Which of these 14 crystals that contain hafnium reaches a Young's modulus of 101 GPa, within 9 GPa? We find out by running SevenNet-l3i5+D3(BJ) in SevenNet on one candidate after another. Here is the volume per atom for each candidate, taken from earlier calculations.

| candidate | structure | volume per atom (Å³) |
|---|---|---|
| ZrHfO4 | P2_1/c | 12.85 |
| RbHf2AlS4O2 | Cmmm | 20.42 |
| Zr2Hf3S10 | C2/m | 21.81 |
| SrHf2PbO6 | Fm-3m | 14.06 |
| HfSiC2 | P3m1 | 13.29 |
| ZrHfTiSnO8 | C222 | 13.56 |
| HfS2 | Pa-3 | 20.04 |
| ZrHfCl8 | P2 | 27.50 |
| Ca2HfSnO6 | P2_1/c | 12.65 |
| Hf2SiGeO8 | I-4m2 | 11.25 |
| HfTiI8 | P2 | 37.57 |
| HfGeO4 | Cmmm | 11.07 |
| HfSe2 | CdI2 type | 24.49 |
| HfSn2Se4S2 | Cm | 24.45 |

Earlier results for crystals that contain hafnium show that those with a larger volume per atom mostly have a lower Young's modulus. We use this to guide the choice.

Starting with Zr2Hf3S10, we get 69 GPa.

The value is too low. Going to a smaller volume per atom, the next candidate is HfS2 at 20.04 Å³, giving 99 GPa.

That is within the tolerance, so the search is over.